The aim was to find the share of Te replaced by S for which the density of states near the Fermi level of ZrSnTe4 (single layer) equals 0.248 states/eV per atom to within 0.010 states/eV per atom. To this end, MS-B86bl calculations were run with VASP. All structures had been relaxed previously, using r2SCAN. Runs are available at 0, 25, 50 and 75 % only.

The starting point was 50 %, for which 0.199 states/eV per atom was found. With the value below the target and only one run available, a second point was required. At 75 %, 0.176 states/eV per atom was obtained.

The previous change increased the deviation from the target. The direction was therefore reversed, and a run at 25 % gave 0.245 states/eV per atom. The target of 0.248 states/eV per atom is thus met within the tolerance, and the search is ended after three runs.

The runs are summarized below in chronological order.

```
share replaced (%)  DOS within 0.4 eV of the Fermi level (states/eV per atom)
50                                                                      0.199
75                                                                      0.176
25                                                                      0.245
```